### Adjusting biaxial strain in the (001) plane to reach a given volume per atom in Ni3Pd2PtSi3 (Pm)

At which biaxial strain in the (001) plane does Ni3Pd2PtSi3 (Pm) have a volume per atom of 13.33 Å³, within 0.02 Å³? This is determined with optB88-vdW calculations in SIESTA 5.4.2. Calculations can be set up at -2, -1, 0, +1 and +2 % and at no other settings.

At -2 %, the result is 13.18 Å³.

The value is too low. Since stretching a crystal usually gives it more volume, the next run uses 0 %, which gives 13.37 Å³.

The runs at -2 % and 0 % bracket the target. At -1 %, between them, the result is 13.28 Å³.

Look at -1 % and 0 %. No other setting lies between them. The target of 13.33 Å³ falls between their results. But both results miss the tolerance. So the search ends with 0 % as the closest, at 13.37 Å³. Drawing a straight line between the two results gives about -0.4 %.

The table below lists all runs described above, in the order in which they were made.

| strain (%) | volume per atom (Å³) |
|---|---|
| -2 | 13.18 |
| 0 | 13.37 |
| -1 | 13.28 |